## A search over crystals that contain sodium for a set band gap

This example searches among 16 crystals that contain sodium. The goal is a band gap of 6.321 eV, within 0.200 eV. Each run calculates one candidate with mBJ in VASP. The structures used here come from an earlier relaxation with PBE. We start from the mean atomic mass, which is known for all candidates:

```
candidate       structure  mean atomic mass (u)
Na2TaNbO6             R-3                 41.58
NaTa2Ag3Sb2O12         R3                 57.20
NaLiGe2              C2/c                 43.80
Na2AlInSi4O12          C2                 24.61
Na3IO               Pm-3m                 42.37
NaScF4               R-3m                 23.99
K2NaScF6           P4/mmm                 26.01
Na2Bi2SeS3           Imm2                 79.89
Na2CuAgO4            Amm2                 35.17
NaYZr2O6            Fm-3m                 39.03
NaZr2BiO6          P4/mmm                 51.04
Na3CuO2              R-3c                 27.42
NaCrO2               C2/m                 26.75
NaInO2               R-3m                 42.45
NaYZr2O6             Amm2                 39.03
NaYSe2               R-3m                 67.46
```

To choose, we look at earlier results for crystals that contain sodium. There, a smaller band gap mostly goes with a higher mean atomic mass.

First we calculate K2NaScF6. This gives 5.985 eV. The value falls short of the target. Next is NaScF4, with a lower mean atomic mass, namely 23.99 u. The calculation gives 7.006 eV. We are too high. A crystal with a higher mean atomic mass should help. Na2AlInSi4O12 has 24.61 u and gives 6.362 eV. This is the crystal sought. We found it after three runs.